Calculations with PET-MAD-S 1.6 in UPET 0.3.1 are used to find the biaxial strain in the (0001) plane that gives CaCd2P2 (P-3m1) a density of 4.976 g/cm³, with a tolerance of 0.010 g/cm³. Runs are available at -2, -1, 0, +1 and +2 % and at no intermediate or further settings.

A first run at +2 % results in 4.713 g/cm³.

The result so far is too low. Since stretching a crystal usually lowers its density, the next run used +1 %, which gave 4.774 g/cm³.

Drawing a straight line through the last two points puts the target near -2.3 %. The run at -2 %, the nearest available setting, gives 4.972 g/cm³.

This is within the tolerance, so the search ends after three runs.